# Searching over the biaxial strain in the (010) plane to reach a target density for NbWMo2S8 (Imm2)

In this example we wanted to know at which biaxial strain in the (010) plane the density of NbWMo2S8 (Imm2) reached 5.66 g/cm³, within 0.01 g/cm³. We answered this with PBE+D3(BJ) calculations in the unnamed code. We restricted ourselves to -0.5, 0, +0.5 and +1 %, because no calculations could be carried out at any other setting.

At 0 %, the first calculation gave 5.70 g/cm³. We were too high at this stage. Since stretching a crystal usually lowers its density, we moved to +1 %, on the side that should correct this. That run gave 5.60 g/cm³. A linear estimate from the last two runs put the target near +0.40 %. We used +0.5 %, the closest setting we could take, and obtained 5.65 g/cm³. That result fell within the tolerance of the target, and we ended the search after three runs.

The runs described so far are gathered in the following table, in the order in which they were done.

```
strain (%)  density (g/cm³)
0                      5.70
1                      5.60
0.5                    5.65
```